Locating a crystal with a set volume per atom among crystals of three elements

Sought: one of 10 crystals of three elements with a volume per atom of 25.533 Å³, within 0.600 Å³. Candidates are calculated one at a time with r2SCAN in GPAW.

The following table gives the known mean atomic mass of each candidate.

```
candidate  structure  mean atomic mass (u)
VMoGe4        Pmc2_1                    73
LiMg2Pt      Heusler                    63
ScAl3N4         P3m1                    23
HfTiSi2         Cmmm                    71
YGaSb2        C222_1                   101
LiSc2Pt      Heusler                    73
Fe8Ni3Pt       P-3m1                    68
InTlSe2       I4/mcm                   119
WMoO6          Fm-3m                    47
InBSb2           R3m                    92
```

The choice is guided by earlier results for crystals of three elements: a higher mean atomic mass usually comes with a larger volume per atom.

LiSc2Pt is calculated first and gives 17.918 Å³. The result lies below the target, so YGaSb2 is tried next, as its mean atomic mass is higher (101 u). It gives 25.421 Å³. The result is within the tolerance. This crystal is the one sought, found after two runs.